Which biaxial strain in the (001) plane gives ZnNi (P4/mmm) a density of states near the Fermi level of 0.292 states/eV per atom? A deviation of up to 0.002 states/eV per atom is accepted. The density of states near the Fermi level is calculated with r2SCAN in Quantum ESPRESSO 7.5. The geometries come from an earlier relaxation with PBE. The available settings are 0, +1, +2 and +3 %. No others can be computed.

The first run, at 0 %, gives 0.287 states/eV per atom.

The value from the first run is too low. That run used an extreme setting, so every remaining setting lies on one side. We try +1 % next and get 0.291 states/eV per atom.

This meets the target, 0.292 states/eV per atom, within the tolerance. The search took two runs.